Calculations with PBEsol in the unnamed code are made one candidate at a time to find which of 13 crystals that contain molybdenum has a longitudinal speed of sound of 6.38 km/s, within 0.10 km/s. Earlier calculations give the following values of mean nearest-neighbour distance for the candidates.

| candidate | structure | mean nearest-neighbour distance (Å) |
|---|---|---|
| RhMo | P4/mmm | 2.712 |
| TaWMo2P4 | Pmm2 | 2.450 |
| AlMoC2 | P-6m2 | 2.010 |
| VMo7C4 | P3m1 | 2.072 |
| MoP2 | Cmc2_1 | 2.264 |
| WMoSiN | Pmm2 | 2.255 |
| NbPt2Mo5 | P-4m2 | 2.562 |
| NbMo | Cmmm | 2.753 |
| TaNbMo2 | Heusler | 2.767 |
| Ta2NbMo3 | P4/mmm | 2.765 |
| WMoSi2Ge2 | Amm2 | 2.625 |
| WMoSiGe3 | Amm2 | 2.642 |
| TiTa8NbMo2 | P-1 | 2.751 |

Earlier results for crystals that contain molybdenum show that a larger mean nearest-neighbour distance mostly comes with a lower longitudinal speed of sound. This trend guides the choice of candidates.

The search starts with VMo7C4, which gives 7.43 km/s. The value lies above the target, so MoP2, whose mean nearest-neighbour distance is larger at 2.264 Å, is calculated next. It gives 7.82 km/s. For MoP2, the result departed from the target, in contrast to the expected trend. This shows that the mean nearest-neighbour distance alone does not decide the result. The search continues. With the result too high, the search turns to a larger mean nearest-neighbour distance. WMoSiGe3, with 2.642 Å, gives 6.37 km/s. The result agrees with the target of 6.38 km/s within the tolerance. The search ends with this crystal.